Lattice parameter b of TiSi2 (Fddd) as a function of pressure

The aim is to find the pressure for which TiSi2 (Fddd) has a lattice parameter b of 8.018 Å, to within 0.010 Å. Calculations with PBE, carried out in SIESTA, serve this purpose. Only the settings 0, 4, 8, 12 and 16 GPa are accessible to calculation.

An initial calculation at 0 GPa yields 8.257 Å.

The result so far is too high. The relation that pressure usually shortens the lattice parameters determines the side on which the search continues, and the calculation at 8 GPa yields 8.093 Å.

According to a linear estimate from the last two runs, the target lies at about 11.7 GPa. The calculation is carried out at 12 GPa, the nearest available setting, and produces 8.025 Å.

This agrees with the target within the tolerance, so no further calculation is required.